Selecting a crystal by band gap from a set of crystals that contain zirconium

The task is to pick from 10 crystals that contain zirconium the one whose band gap comes within 0.20 eV of 3.74 eV. Calculations with PW91 in SIESTA are run for one candidate at a time. Before these calculations, the structures were relaxed with PBEsol, a different method. The table below gives the mean atomic mass of each candidate, which is known in advance.

| candidate | structure | mean atomic mass (u) |
|---|---|---|
| Ca2ZrTiO6 | P4/mmm | 31.5 |
| Zr2V2ReW | C2/m | 109.1 |
| Zr3HfO8 | Amm2 | 48.3 |
| ZrWN2 | P-3m1 | 75.8 |
| ZrSi4C5 | R3m | 26.4 |
| ZrV2 | cubic Laves | 64.4 |
| ZrO2 | Pca2_1 | 41.1 |
| ZrIr6Si3Ge3 | P-6m2 | 119.0 |
| Zr3SiO8 | P-4m2 | 35.8 |
| Ba2ZrTiO6 | P4/mmm | 51.0 |

Earlier results for crystals that contain zirconium show that mean atomic mass and band gap mostly move in opposite directions, so that a higher mean atomic mass tends to go with a smaller value of band gap. We use this to guide the choice among the candidates.

The search opens with ZrIr6Si3Ge3, whose band gap is 0.00 eV. We are below the target and therefore move to a lower mean atomic mass. For ZrO2, at 41.1 u, we find 3.81 eV. With this result the search ends, since the crystal matches the target of 3.74 eV.